The question considered here is which of 12 aluminium-doped crystals has a substitution energy of 1.470 eV, within 0.070 eV. The substitution energy is calculated for one candidate at a time with PET-OMAD-S in UPET. The change in volume per atom of each candidate, known from earlier calculations, is listed in the table below.

| candidate | crystal structure | defect | change in volume (%) |
|---|---|---|---|
| In3Ni5AgAu7 | Amm2 | Al-doped, cell of 32 atoms | −1.25 |
| MgZnO2 | P3m1 | Al-doped, cell of 36 atoms | −0.06 |
| SiC | P6_3mc | Al-doped, cell of 32 atoms | 1.01 |
| Ge | P6_3/mmc | Al-doped, cell of 32 atoms | 0.29 |
| SiGe6Sn | P3m1 | Al-doped, cell of 32 atoms | −1.46 |
| Si3Ge | R3m | Al-doped, cell of 28 atoms | 0.70 |
| SiGeSn | P3m1 | Al-doped, cell of 24 atoms | −1.82 |
| Si4GeC | P3m1 | Al-doped, cell of 24 atoms | −0.51 |
| CdSnSb2 | R3m | Al-doped, cell of 28 atoms | −1.40 |
| TiTaSi2 | P-6m2 | Al-doped, cell of 36 atoms | 0.42 |
| Ta5Si3 | I4/mcm | Al-doped, cell of 32 atoms | 0.63 |
| MgZn2CdS4 | P3m1 | Al-doped, cell of 32 atoms | −1.27 |

For aluminium-doped crystals, previous results indicate that the substitution energy is mostly higher where the change in volume per atom is larger. The choice of the next candidate is based on this trend.

The search begins with Al-doped SiGeSn. Its substitution energy is calculated to be −0.088 eV.

Being too low, this result points to a crystal with a larger change in volume per atom. The choice falls on Al-doped Si4GeC (−0.51 %), which yields 0.304 eV.

Since the value is too low, Al-doped Ta5Si3 is calculated next, its change in volume per atom (0.63 %) being larger. The result is 0.958 eV.

The value lies below the target. The search therefore turns to Al-doped SiC, whose change in volume per atom of 1.01 % is larger, and obtains 1.516 eV.

For Al-doped SiC the result, 1.516 eV, is within the required tolerance. The search is complete after four runs.